## Finding the share of Sn replaced by Ge at which SiSn (C2/m) reaches a chosen lattice parameter a

This part asks at which share of Sn replaced by Ge the lattice parameter a of SiSn (C2/m) comes to 7.462 Å, with a tolerance of 0.030 Å. To answer this, calculations were run with PBE in CP2K. No settings other than 0, 25, 50, 75 and 100 % can be used in the calculations.

The search starts at 25 %, where the result is 7.318 Å. The value is below the target. Since a single run does not show the direction, a second run at 0 % is needed, and it gives 7.454 Å. The result is within the tolerance, so the search is complete after two runs.